Goal: find, among 10 crystals of space group Pm that contain phosphorus, a crystal whose minimum direct gap is 0.54 eV give or take 0.06 eV. Method: r2SCAN, code: VASP, one crystal per run.

The candidates and their known mean atomic mass are listed in the table below.

| candidate | mean atomic mass (u) |
|---|---|
| Al4Ga2As3P3 | 47.1 |
| Al3BAs2P2 | 37.9 |
| In6As5P | 91.2 |
| Al4AsP3 | 34.5 |
| B4PN3 | 14.5 |
| In2AsP | 83.9 |
| Na2AsPH8O10 | 14.5 |
| Zr2As3PS12 | 45.7 |
| Nb2VPO10 | 30.6 |
| Al3GaSb2AsP | 62.5 |

Among crystals of space group Pm that contain phosphorus, a higher mean atomic mass mostly goes with a smaller minimum direct gap, according to earlier results. This tells us where to look first.

The first candidate is In6As5P. Its minimum direct gap comes out as 0.21 eV.

The result is below the target. We move to a lower mean atomic mass and pick In2AsP (83.9 u), which gives 0.52 eV.

This is close enough to the target of 0.54 eV, and the search ends with this crystal after two runs.